## Pressure and the volume per atom of Hf3TiO8 (Pmmm)

We seek the pressure at which Hf3TiO8 (Pmmm) has a volume per atom of 10.154 Å³, within 0.008 Å³. The answer comes from PBEsol calculations in VASP 6.6.1. The calculations can be done at 0, 1.5, 3 and 4.5 GPa only.

A first run at 3 GPa gives 10.095 Å³. A value that is too low calls for a change of setting. Since pressure lowers the volume per atom, the change went toward 0 GPa. This gave 10.206 Å³. A straight line through the last two runs reaches the target at about 1.4 GPa. The nearest available setting is 1.5 GPa. It gives 10.150 Å³. The value falls within the tolerance. The search took three runs in all.